I went looking among 13 crystals that contain copper for one with an elastic constant C33 of 196.8 GPa (tolerance 6.0 GPa), running SIESTA with WC on one candidate after another.

Here is the formation energy for each candidate, taken from earlier calculations:

```
candidate,formation energy (eV/atom)
CuPtSn2 (P-3m1),-0.27
BaCu2Se2 (I4/mmm),-0.92
LaCuO2 (P6_3/mmc),-2.39
Cu2HgSiSe4 (I-42m),-0.24
TlCuTe2 (P-4m2),0.01
NaLiCu2Se2 (P4mm),-0.63
ZnCu2SiS4 (I-4),-0.66
Cu2HgSiTe4 (I-42m),-0.01
Ga3CuP2Te2 (P-4m2),-0.24
TlCuS2 (P-4m2),-0.25
CuAuI2 (P3m1),-0.05
CuBiNF (P3m1),-0.25
GaCuSe2 (I-42d),-0.41
```

The choice was guided by earlier results on crystals that contain copper: those with a higher formation energy mostly have a lower elastic constant C33.

First up was CuBiNF, at 99.9 GPa.

That was too low. I tried BaCu2Se2 next, with a formation energy of -0.92 eV/atom, which is lower, and found 105.1 GPa.

As the last result was too low, the search moved to a lower formation energy and took LaCuO2 (-2.39 eV/atom), giving 215.2 GPa.

I've now made three runs in total and found no crystal that fits. Given the rule I followed in choosing candidates, the results point to a formation energy somewhere from -2.39 eV/atom to -0.92 eV/atom, yet no remaining candidate sits in that interval. LaCuO2 came nearest, with 215.2 GPa.